The task is set for CrOsO6 (P4/mbm). At which biaxial strain in the (001) plane does its volume per atom come to 11.782 Å³, within 0.020 Å³? Calculations with r2SCAN in VASP 6.6.1 are used to answer this. Calculations can be carried out at -1, -0.5, 0, +0.5 and +1 %, and at no other settings.

A first run at 0 % gives 11.884 Å³. The present value is too high. The side to search is set by a known relation: stretching a crystal usually gives it more volume. Accordingly -0.5 % is used. It yields 11.771 Å³. This lies within the tolerance of the target. The search is finished after two runs. If the runs are interpolated, 11.782 Å³ is reached at about -0.451 %.